Screening crystals that contain copper for a wanted maximum zone-centre phonon frequency without LO shift

Task: find which of 12 crystals that contain copper has a maximum zone-centre phonon frequency without LO shift of 662.6 cm⁻¹ within 20.0 cm⁻¹, calculating the maximum zone-centre phonon frequency without LO shift with PBEsol in Quantum ESPRESSO for one candidate at a time. Earlier calculations give the mean nearest-neighbour distance of each candidate:

```
candidate           mean nearest-neighbour distance (Å)
ZrCu2WO6 (R-3)                                     1.96
AlGaCu2O4 (P-3m1)                                  1.87
ScInCu2 (Heusler)                                  2.73
CuSbS2 (P3m1)                                      2.34
CuPt (R-3m)                                        2.63
CoCu3 (Cu3Au type)                                 2.50
CuO (rock salt)                                    2.09
SrCu2Se2 (I4/mmm)                                  2.62
BaCu2S2 (I4/mmm)                                   2.53
NaCuO2 (C2/m)                                      1.97
NiCu2Hg (P4/mmm)                                   2.63
Al2NiCu (P4/mmm)                                   2.50
```

Among crystals that contain copper, a larger mean nearest-neighbour distance has mostly gone with a lower maximum zone-centre phonon frequency without LO shift in earlier results, and the choice follows this. First: BaCu2S2, giving 302.0 cm⁻¹. Too low. Next is CuO, whose mean nearest-neighbour distance is smaller (2.09 Å). Result: 377.7 cm⁻¹. Too low, hence ZrCu2WO6, with mean nearest-neighbour distance 1.96 Å, which is smaller. It gives 802.1 cm⁻¹. By a straight line through the last two results, the target lies at a mean nearest-neighbour distance of about 2.00 Å, so NaCuO2 (1.97 Å) is next: 662.9 cm⁻¹. The result meets 662.6 cm⁻¹ within the tolerance, and this crystal is the one looked for.